# The volume per atom of In3Cu3Ag4 (Amm2) as a function of pressure

Target: a volume per atom of 15.47 Å³ for In3Cu3Ag4 (Amm2), within 0.10 Å³. Setting: pressure. Method: PBEsol in VASP 6.6.1. Calculations are available only at 0, 5, 10 and 20 GPa.

The search begins at 0 GPa, with a result of 17.13 Å³.

So far the value is too high. The next setting is 10 GPa, chosen because pressure lowers the volume per atom. It gives 15.52 Å³.

This value is close enough to 15.47 Å³. The search is complete after two runs.